# Locating the strain along [001] under uniaxial stress at which TaNbO5 (Pmn2_1) attains a given density

For TaNbO5 (Pmn2_1), the question is which strain along [001] under uniaxial stress brings the density to 6.049 g/cm³, within 0.006 g/cm³. This is answered by calculations with r2SCAN in VASP 6.6.1. Runs are limited to -3, -1.5, 0, +1.5 and +3 %, and no intermediate settings are available.

Starting at 0 %, we obtain 6.025 g/cm³. So far the value is too low. It is known that stretching a crystal usually lowers its density. The search therefore moves to -3 %, which gives 6.082 g/cm³. A linear estimate from the last two results places the target near -1.3 %. We therefore run at -1.5 %, the closest available setting, and obtain 6.053 g/cm³. This meets the target: at -1.5 % the value is 6.053 g/cm³, after three runs in total.